Searching crystals of space group P-6m2 for a target maximum zone-centre phonon frequency without LO shift

This part of the data set looks for a crystal among 15 crystals of space group P-6m2 whose maximum zone-centre phonon frequency without LO shift is 332.82 cm⁻¹, to within 30.00 cm⁻¹. Candidates are calculated one after the other with PET-MAD-S 1.6 in UPET.

The table below shows the bulk modulus of every candidate, as known from earlier calculations.

```json
[
  {"candidate": "GaAg2Sn", "bulk modulus (GPa)": 66},
  {"candidate": "Hf2Mo2CN3", "bulk modulus (GPa)": 276},
  {"candidate": "CaScSiH", "bulk modulus (GPa)": 58},
  {"candidate": "ZrMo2N3", "bulk modulus (GPa)": 258},
  {"candidate": "KSr2AsBr2", "bulk modulus (GPa)": 26},
  {"candidate": "Ga2CuSnN4", "bulk modulus (GPa)": 179},
  {"candidate": "Al4P2S3", "bulk modulus (GPa)": 82},
  {"candidate": "TaNb6P7", "bulk modulus (GPa)": 170},
  {"candidate": "TaWMo2C4", "bulk modulus (GPa)": 262},
  {"candidate": "Zr6AlSiC4", "bulk modulus (GPa)": 150},
  {"candidate": "ZrHfNb2N4", "bulk modulus (GPa)": 239},
  {"candidate": "TiAl2Rh", "bulk modulus (GPa)": 125},
  {"candidate": "CuPd2Bi", "bulk modulus (GPa)": 108},
  {"candidate": "BaLiSb", "bulk modulus (GPa)": 30},
  {"candidate": "TaRuWC", "bulk modulus (GPa)": 280}
]
```

The choice of candidates followed a trend seen in earlier results for crystals of space group P-6m2, where a higher bulk modulus mostly comes with a higher maximum zone-centre phonon frequency without LO shift. A first calculation, for ZrHfNb2N4, returns 664.62 cm⁻¹. The result is too high. A crystal with a lower bulk modulus is chosen next, namely TiAl2Rh, with 125 GPa, and the calculation gives 350.00 cm⁻¹. This crystal is therefore the one the search was looking for, found after two runs.